## Crystals of two elements: looking for a chosen minimum direct gap

Using HSE06 in VASP, we go through 12 crystals of two elements one by one, looking for a minimum direct gap of 1.45 eV within 0.10 eV. For the structures, we relied on a prior relaxation with r2SCAN.

The mean atomic mass of each candidate is known beforehand and is shown below.

| candidate | structure | mean atomic mass (u) |
|---|---|---|
| InP | zinc blende | 73 |
| Cs2O | Pnma | 94 |
| SnO2 | P3_221 | 50 |
| Ca2Pb | antifluorite | 96 |
| Mg3Sb2 | P-3m1 | 63 |
| Ta2O5 | Cm | 63 |
| Ca2Pb | Pnma | 96 |
| Cs2O | R-3m | 94 |
| In2Se3 | Pnma | 93 |
| RuS2 | Pa-3 | 55 |
| Mg2Pb | antifluorite | 85 |
| BP | zinc blende | 21 |

For crystals of two elements, earlier calculations suggest that the mean atomic mass and the minimum direct gap tend to move in opposite directions: a higher mean atomic mass mostly means a smaller minimum direct gap. That guides which candidate to try.

The first candidate is RuS2, and its minimum direct gap comes out as 2.17 eV. Being too high, this points towards a higher mean atomic mass. The candidate Mg3Sb2, with a mean atomic mass of 63 u, gives 1.80 eV. A linear estimate based on the last two results gives a mean atomic mass of roughly 71 u. Among those left, InP is closest at 73 u. Its result is 1.40 eV. That matches the target of 1.45 eV, and the search ends after three runs.